### Tuning the effective hole mass of K3SbS4 (Cmc2_1) by biaxial strain in the (001) plane

The biaxial strain in the (001) plane is sought at which the effective hole mass of K3SbS4 (Cmc2_1) comes to 2.011 mₑ, to within 0.020 mₑ. Runs use PBE with GPAW. The entries for this crystal cover -1, 0, +1 and +2 % and no other settings.

A first calculation at 0 % yields 1.656 mₑ. Since the result falls short of the target and a single run cannot show the direction, +1 % is tried next. The result is 1.883 mₑ. Drawing a straight line through the last two runs puts the target near +1.6 %. The closest available setting is +2 %, which gives 1.998 mₑ. The result meets the target of 2.011 mₑ within the tolerance. The search is complete.